The aim is to find the strain along [100] under uniaxial stress that brings the volume per atom of Nb2Se3 (P2_1/m) to 20.347 Å³, with a tolerance of 0.030 Å³. Runs were done with PBE in the unnamed plane-wave code. Runs can only be performed at the following settings: -2.4, -1.2, 0, +1.2 and +2.4 %.

The initial run was done at 0 % and yields 20.596 Å³. The value so far is too high. Since stretching a crystal usually gives it more volume, the next run uses −2.4 %, which gives 20.349 Å³. This falls within the tolerance, so the search is complete after two runs.